The pressure at which the Fermi velocity of TiTaRu2 (P4/mmm) reaches 3.294 ×10⁵ m/s, within 0.007 ×10⁵ m/s, is sought. It is determined by calculations with PBEsol in VASP 6.6.1. The available settings are restricted to 0, 2, 4 and 8 GPa.

The initial run is carried out at 0 GPa and gives 3.150 ×10⁵ m/s. At the outermost setting used in the first run, the value came out too low, which leaves only the settings on one side. Of these, 2 GPa is taken next and gives 3.186 ×10⁵ m/s.

From a straight line through the two latest points, the target is expected at about 8.0 GPa. A run at 8 GPa, the nearest possible setting, gives 3.296 ×10⁵ m/s. The tolerance is met, and no further runs are needed. In all, three runs were made.